# Screening crystals of space group P3_221 for a chosen minimum optical phonon frequency

One at a time, 8 crystals of space group P3_221 are calculated with PBE+D3(BJ) in VASP 6.6.1 until one has a minimum optical phonon frequency of 124.40 cm⁻¹, within 4.00 cm⁻¹.

Known values of mean atomic mass for the candidates:

| candidate | mean atomic mass (u) |
|---|---|
| Te | 127.60 |
| S | 32.06 |
| Se | 78.97 |
| HgSe | 139.78 |
| HgO | 108.29 |
| HgS | 116.33 |
| TeSe | 103.29 |
| HgTe | 164.09 |

Earlier results for crystals of space group P3_221 show that those with a higher mean atomic mass mostly have lower values of minimum optical phonon frequency. This guides the choice.

The first result, for HgS, is 33.90 cm⁻¹.

That is too low, so a crystal with a lower mean atomic mass comes next: Se, with 78.97 u. It gives 125.30 cm⁻¹.

Being close enough to 124.40 cm⁻¹, this crystal ends the search.